# Tuning the volume per atom of SiGe (Cc) by biaxial strain in the (010) plane

This search seeks the biaxial strain in the (010) plane for which SiGe (Cc) has a volume per atom of 21.470 Å³, with a tolerance of 0.040 Å³. Each run is a PBEsol calculation performed in GPAW. Within this study, a crystal can be evaluated at -3, -2, -1 and 0 % only.

A first calculation is made at -1 % and returns 21.138 Å³. The result up to this point is too low. Given that stretching a crystal usually gives it more volume, the setting 0 % is examined next. It gives 21.447 Å³. With this result inside the tolerance, the search is complete after two runs.